Calculations with PBEsol, carried out in VASP 6.6.1 for one candidate after another, are used to find which of 10 crystals of four elements has a bulk modulus of 227 GPa within 7 GPa. Earlier calculations give the mean nearest-neighbour distance of each candidate, as listed in the following table.

| candidate | mean nearest-neighbour distance (Å) |
|---|---|
| Nb2Co2SiGe (P-4m2) | 2.4224 |
| NaLiAl2O4 (C2/m) | 1.9885 |
| Mg2BeCd2Te5 (R3m) | 2.6833 |
| ZnCd3Te3S (R3m) | 2.5506 |
| Al3BAsP3 (Pmm2) | 2.2654 |
| KNa2AsO4 (I-42m) | 1.9988 |
| ZrHfSi2O8 (I-4m2) | 1.7130 |
| BaLi2GeSe4 (I-42m) | 2.5421 |
| Al3GaInAs5 (Imm2) | 2.4784 |
| Cd5TeSe2S2 (Imm2) | 2.5874 |

For crystals of four elements, earlier results link a larger mean nearest-neighbour distance to a lower bulk modulus in most cases. The choice of the next candidate follows this rule.

The first candidate is NaLiAl2O4, whose bulk modulus comes out at 144 GPa.

Since the value falls short of the target, the search moves to ZrHfSi2O8, whose mean nearest-neighbour distance of 1.7130 Å is smaller. Its result is 228 GPa.

That matches the target of 227 GPa within the tolerance, so this is the crystal that was looked for.